Our candidates are 10 films with (110) faces that contain carbon. The goal is an electron affinity of 3.365 eV, within 0.090 eV. Each calculation uses PBEsol in GPAW and covers one crystal. Here is the band gap of each candidate, as found in earlier calculations.

| candidate | crystal structure | film | band gap (eV) |
|---|---|---|---|
| SiC(110) | zinc blende | 10.8 Å, H-capped | 1.678 |
| BC2N(110) | P222_1 | 10.2 Å | 0.281 |
| TiC(110) | zinc blende | 6.7 Å | 0.349 |
| SiCO4(110) | C222_1 | 4.4 Å | 6.236 |
| CdCN2(110) | I-42d | 6.9 Å | 2.521 |
| Si2GeC(110) | I-42d | 3.5 Å | 0.680 |
| NaC(110) | I4_1/acd | 4.7 Å | 3.820 |
| BPC2(110) | – | 11 Å, B at the surface | 0.372 |
| Si3GeC2(110) | C222_1 | 13.6 Å | 0.522 |
| HfC(110) | zinc blende | 3.5 Å | 0.623 |

Earlier results for films with (110) faces that contain carbon show that those with a larger band gap mostly have a smaller electron affinity. We use this to guide the choice.

First candidate: Si3GeC2(110). Its electron affinity is 4.248 eV. The result is too high. We move to a larger band gap and take SiC(110) (1.678 eV). It gives 3.393 eV. It meets the target within the tolerance. We have found our crystal.